Which strain along [100] under uniaxial stress brings the maximum zone-centre phonon frequency without LO shift of Al2AsN (P4/mmm) to 505 cm⁻¹? We accept anything within 1 cm⁻¹. To find out, we run PET-MAD-S 1.6 in UPET. The catch is that runs exist for -4.5, -3, -1.5 and 0 % and for nothing in between.

At 0 %, the first run gives 512 cm⁻¹. With the extreme setting yielding an excessive value in the first run, the remaining candidates all lie on a single side. The subsequent calculation at -1.5 % returns 505 cm⁻¹. This meets the target 505 cm⁻¹ within the tolerance. No more runs are needed.